On the thickness of a film with (101) faces required for a given mean nearest-neighbour distance of Na4SeS (P4/mmm)

For Na4SeS (P4/mmm), the thickness of a film with (101) faces is sought at which the mean nearest-neighbour distance equals 2.814 Å within a tolerance of 0.001 Å. The calculations are done with PBEsol in VASP. A run may be performed at each of the settings 3.8, 7.7, 11.5 and 15.3 Å, but at no other setting.

A first run is made at 15.3 Å. It gives 2.835 Å. The first run, at the extreme setting, gave a value that was too high, which leaves only one direction open. The run at 7.7 Å comes next and yields 2.817 Å. The last step went in the right direction but not far enough, so the next run is made further on, at 3.8 Å. It gives 2.815 Å. This is within the tolerance, and the search ends here.